I am looking for a crystal among 15 crystals of space group R3 whose Debye temperature is 308.5 K, give or take 20.0 K. Each candidate is calculated separately with PET-MAD-S 1.6 in UPET.

The candidates and their mean nearest-neighbour distances, taken from earlier calculations, are listed below.

| candidate | mean nearest-neighbour distance (Å) |
|---|---|
| Pd4Bi4Te3Se | 2.752 |
| Ta3W4 | 2.749 |
| NaLiVBiO6 | 1.936 |
| GePb6C5 | 2.351 |
| Zr3Si3N8 | 1.803 |
| GeSn6C5 | 2.231 |
| SrAl3Ge3Pb2H3 | 2.115 |
| K6NbVSe8 | 2.704 |
| ScAl2GaS6 | 2.396 |
| Hf3Si3N8 | 1.798 |
| Ag3SI | 2.642 |
| Ga7As6P | 2.424 |
| Ru4GeSn3 | 2.555 |
| LuAl2GaS6 | 2.408 |
| Li2NbBiO6 | 1.964 |

Earlier results for crystals of space group R3 show that those with a larger mean nearest-neighbour distance mostly have a lower Debye temperature. This relation guides the choice among the candidates.

1. I began with Hf3Si3N8. Its Debye temperature comes out as 481.2 K.
2. The value lies above the target, which points to a larger mean nearest-neighbour distance. The next candidate is GeSn6C5, with 2.231 Å, and it yields 399.1 K.
3. Linear estimate from the last two results: a mean nearest-neighbour distance of about 2.709 Å. Nearest remaining candidate: K6NbVSe8, with 2.704 Å. Result: 132.0 K.
4. A straight line through the last two results puts the target at a mean nearest-neighbour distance of about 2.391 Å. Of the remaining candidates, ScAl2GaS6 comes nearest (2.396 Å), and it gives 438.1 K.
5. The straight line through the last two results meets the target near a mean nearest-neighbour distance of 2.526 Å, so I ran Ru4GeSn3, whose mean nearest-neighbour distance of 2.555 Å is the closest left. It gives 319.2 K.

This is the crystal I was looking for, so the search ends here.